The question is which of 14 crystals of space group Cm has a volume per atom of 22.263 Å³, within 0.600 Å³. The volume per atom is calculated for one candidate at a time with MACE-MPA-0 in MACE. The candidates are listed with their known mean atomic mass.

| candidate | mean atomic mass (u) |
|---|---|
| YScO3 | 36.4 |
| Ca2Si2AsP2Br3 | 51.3 |
| SiSn | 73.4 |
| Mg3Zn2HgO6 | 41.7 |
| InBSb2 | 92.3 |
| YAl4GaN6 | 29.2 |
| Ge2Sb2S5 | 61.0 |
| Ta2Nb2AsP3 | 89.4 |
| Al4GaAs5 | 55.2 |
| Si2GeC5 | 23.6 |
| YSc2In2N5 | 47.8 |
| Mg2TiSn3O10 | 38.3 |
| ZrTaNbN3 | 67.9 |
| Ta2O5 | 63.1 |

The candidates were chosen with the help of a trend seen in earlier results for crystals of space group Cm: where the mean atomic mass is higher, the volume per atom is mostly larger as well. First, YAl4GaN6 is tried, giving 11.971 Å³. With the result below the target, Ta2O5 is calculated next, as its mean atomic mass of 63.1 u is higher. This yields 13.212 Å³. The value lies below the target, and a candidate with a higher mean atomic mass is taken: InBSb2 (92.3 u), which gives 22.590 Å³. This crystal is therefore the one that was sought, and the search ends after three runs.